Search among crystals that contain hafnium for a target minimum direct gap

The task is to pick out, from 12 crystals that contain hafnium, a crystal whose minimum direct gap is 3.37 eV within 0.09 eV. Candidates are run one after another with WC in GPAW. The mean atomic mass of each candidate is already known:

| candidate | structure | mean atomic mass (u) |
|---|---|---|
| HfSi5N8 | F-43m | 30.78 |
| HfSnO4 | P-4m2 | 60.20 |
| HfSF2 | P4/mmm | 62.14 |
| HfSiO4 | Cmmm | 45.10 |
| HfSi3C4 | Amm2 | 38.85 |
| HfSnO4 | Cmmm | 60.20 |
| HfGeO3 | cubic perovskite | 59.82 |
| HfO2 | I4_1/amd | 70.16 |
| HfNiSn | half-Heusler | 118.63 |
| HfInAu | half-Heusler | 163.43 |
| HfNiGe | half-Heusler | 103.27 |
| Hf3N4 | Fd-3m | 84.50 |

Earlier results for crystals that contain hafnium show that those with a higher mean atomic mass mostly have a smaller minimum direct gap. Used this to choose the next candidate.

1. Started with HfGeO3. Its minimum direct gap comes out at 1.83 eV.
2. Going to a lower mean atomic mass because the value is too low: HfSi5N8, mean atomic mass 30.78 u, result 3.34 eV.

This crystal meets the target of 3.37 eV. Search ended after two runs.